To find the strain along [0001] under uniaxial stress that gives Mn6PdIr (P-6m2) a density of 11.476 g/cm³ (within 0.007 g/cm³), I ran UPET with PET-OMAD-S at several settings. Keep in mind that the settings are limited to -1.6, -0.8, 0, +0.8 and +1.6 %.

The first run, at −0.8 %, gave 11.554 g/cm³. The value so far is too high. We know that stretching a crystal usually lowers its density. So I tried 0 % next. It gives 11.517 g/cm³. A linear estimate from the last two runs puts the target near +0.89 %. I used +0.8 %, the closest setting available. The result was 11.480 g/cm³. This lies within the tolerance of the target. The search took three runs.

Here are all the runs, in the order I made them.

| strain (%) | density (g/cm³) |
|---|---|
| −0.8 | 11.554 |
| 0 | 11.517 |
| 0.8 | 11.480 |